## Tuning the strain normal to the plane of Ag2PbAsI (P3m1) by biaxial strain in the (0001) plane

The question is at which biaxial strain in the (0001) plane the strain normal to the plane of Ag2PbAsI (P3m1) reaches -0.75 %, within 0.20 %. Calculations with PBE+D3 in CP2K answer it. Runs are available only at the following settings: -1.5, -0.75, +0.75 and +1.5 %.

Run one is at -0.75 %. It gives 0.84 %. It is known that a crystal that is stretched in a plane usually gets thinner across it. The value reached so far is too high. The next run therefore uses +0.75 %. Its result is -0.84 %. This is close enough to the target. No further runs are needed.